# How biaxial strain in the (0001) plane controls the maximum zone-centre phonon frequency without LO shift of TiTe2 (CdI2 type)

The task: find the biaxial strain in the (0001) plane at which the maximum zone-centre phonon frequency without LO shift of TiTe2 (CdI2 type) comes to 274.6 cm⁻¹, within 0.5 cm⁻¹. The runs use rev-vdW-DF2 in VASP. The choice of settings is fixed. Calculations can be done at -2.4, -1.6, -0.8 and 0 %, and at no other values.

The search begins at -0.8 %, with a result of 271.0 cm⁻¹. Too low, then. With one run, the direction is not yet clear. We try -1.6 % next and get 274.7 cm⁻¹. It meets the tolerance. In total the search took two runs. Interpolating between the runs, the value would be exactly 274.6 cm⁻¹ near -1.578 %.